The question is which of 10 crystals of space group P3m1 has a maximum zone-centre phonon frequency without LO shift of 563.19 cm⁻¹, within 10.00 cm⁻¹. Candidates were calculated one after another with PET-OMAD-S using UPET. The following table gives the known mean atomic mass of every candidate.

```
candidate,mean atomic mass (u)
ScAl2Ga3N6,32.68
LuAlP2,65.97
Si4Ge2SnC3,41.23
Nb6WP5C2,65.73
AlIn2SbN2,67.73
CuAuPdSn2,120.87
Al2GaBN4,23.82
BeCd3TeSe3,88.84
MoGeC2,48.15
HfTiTaN3,74.89
```

Earlier results for crystals of space group P3m1 show that those with a higher mean atomic mass mostly have a lower maximum zone-centre phonon frequency without LO shift. This relation was used to guide the choice of candidates.

A value of 539.60 cm⁻¹ was obtained for the first candidate, AlIn2SbN2. A crystal with a lower mean atomic mass was needed after this low value, and Nb6WP5C2, at 65.73 u, was calculated, giving 567.51 cm⁻¹. This crystal is thus the one that was looked for, and no further candidates were calculated.